11 crystals that contain carbon are candidates. Goal: elastic constant C13 167 GPa within 5 GPa. The elastic constant C13 of each is computed in turn with PET-OMat-S in UPET 0.3.1.

Formation energy from earlier calculations, by candidate:

```
candidate  structure  formation energy (eV/atom)
Zr2NbC      P6_3/mmc                      -0.351
ZrTaC2        P4/mmm                      -0.800
LiHgB2C2       P-3m1                       0.004
Si4GeSnC4       P3m1                       0.277
Ge5Sn2C         P3m1                       0.459
ZrNbCN        I4_1md                      -1.093
ZrHf3CN3         R3m                      -1.631
TaNbMoC2         R3m                      -0.460
HfAlSiC          R3m                      -0.272
Ta3P2C           R32                      -0.544
TiNb2C      P6_3/mmc                      -0.292
```

For crystals that contain carbon, earlier results indicate that elastic constants C13 mostly fall as formation energies rise. Candidates are chosen accordingly. Candidate 1, Si4GeSnC4: elastic constant C13 91 GPa. The value is too low. Ta3P2C, with a lower formation energy of -0.544 eV/atom, comes next and gives 166 GPa. This is the crystal that was sought. The search ends.